Runs with PBE in the unnamed plane-wave code are used to find a crystal with a volume per atom of 42.2 Å³, within 0.4 Å³. There are 13 crystals of space group I4/mmm that contain oxygen to choose from, and they are calculated one at a time. The mean atomic mass is known for all candidates. The table lists it.

```
candidate  mean atomic mass (u)
B3O                          12
La3Ni2O7                     54
As2O                         55
SrSn2O3                      62
La3O2                        90
Zn2SbO4                      45
Ga2SnO2                      58
ZnBe2O3                      22
MgCd2SO2                     52
MgZn4O                       50
Mg3Cd2O5                     38
Ta2B2O                       80
ScSi2O3                      25
```

The choice of candidates is guided by earlier results. For crystals of space group I4/mmm that contain oxygen, those with a higher mean atomic mass mostly have a larger volume per atom. A first calculation for B3O yields a volume per atom of 8.4 Å³. The value is below the target. The next candidate should have a higher mean atomic mass. La3O2 has 90 u, and it gives 42.4 Å³. The tolerance is met. The search ends after two runs.